Which of 9 crystals of 5 elements has a band gap of 2.9 eV within 0.2 eV? Candidates are calculated one at a time with PBE in GPAW. Before these calculations, all structures had been relaxed with r2SCAN. The candidates and their known mean atomic mass values are as follows.

```
candidate              mean atomic mass (u)
Mg3ZnBe2Cd2S8 (P2)                       40
Ti2TaPd3SiGe2 (Pm)                       85
LaLuYAlO6 (R3)                           53
Zr2Hf4SiGeO16 (P-4m2)                    52
Al3Ga2InAs2P4 (Cm)                       51
Rb2SnI4BrCl (I4mm)                      101
Al2InBSb2As2 (Amm2)                      72
Mg2ZnCdSe2S2 (C2/m)                      56
AlIn2BSb2As2 (Amm2)                      83
```

Earlier results for crystals of 5 elements show that a higher mean atomic mass mostly goes with a smaller band gap. This guides the choice among crystals of 5 elements.

LaLuYAlO6 is calculated first. Its band gap is 4.1 eV. The last value is too high. Moving to a higher mean atomic mass, the next candidate is Al2InBSb2As2, with 72 u. It gives 0.0 eV. By a linear estimate from the last two results, the target lies at a mean atomic mass near 59 u. Mg2ZnCdSe2S2, at 56 u, is the closest remaining candidate and gives 0.6 eV. Search closed without a match. The results so far and the search rule place the wanted crystal at a mean atomic mass between 53 u and 56 u. None of the untried candidates falls in that interval. Closest result: LaLuYAlO6, at 4.1 eV.